Looking through crystals that contain caesium for the right band gap

Among 10 crystals that contain caesium, I looked for one with a band gap of 1.57 eV, within 0.20 eV, calculating one at a time with PBEsol in FLEUR MaX-R8.1. These calculations start from structures that had already been relaxed with PBE.

Below is the mean atomic mass of each candidate, which was known beforehand.

| candidate | mean atomic mass (u) |
|---|---|
| CsMnF3 (cubic perovskite) | 49 |
| Cs2NaGaF6 (Fm-3m) | 47 |
| CsNaCd8Bi6 (Pmmm) | 144 |
| Cs2GaTlF6 (Fm-3m) | 65 |
| CsRbCa2Y2Te6 (Amm2) | 103 |
| Cs2LiLaBr6 (Fm-3m) | 89 |
| Cs2NaInF6 (Fm-3m) | 52 |
| CsNbO3 (Amm2) | 55 |
| CsV2P2 (I4/mmm) | 59 |
| CsCdI2Cl (Pmmm) | 107 |

To choose, I relied on what earlier results show for crystals that contain caesium: where the mean atomic mass is higher, the band gap is mostly smaller.

The first candidate was Cs2NaInF6, and its band gap came out as 5.18 eV.

With the result too high, CsCdI2Cl came next because of its higher mean atomic mass (107 u). It gave 1.58 eV.

This one fits, and the search ended after two runs.